Runs with PBE in VASP 6.6.1 determine the biaxial strain in the (0001) plane at which TiFeO3 (R3c) has a density of 4.790 g/cm³, within 0.005 g/cm³. Only the settings -1, -0.5, 0, +0.5 and +1 % are available for this search.

A first run at +1 % returns 4.780 g/cm³. The current value is too low. It is known that stretching a crystal usually lowers its density. This points the search to 0 %, and the run there gives 4.830 g/cm³.

The runs at 0 % and +1 % enclose the target. A run at +0.5 %, between them, gives 4.804 g/cm³. The settings +0.5 % and +1 % are neighbours, and the target of 4.790 g/cm³ lies between their results, but neither result falls within the tolerance. The closest is +1 %, with 4.780 g/cm³. A straight line between the two results reaches the target at about +0.79 %.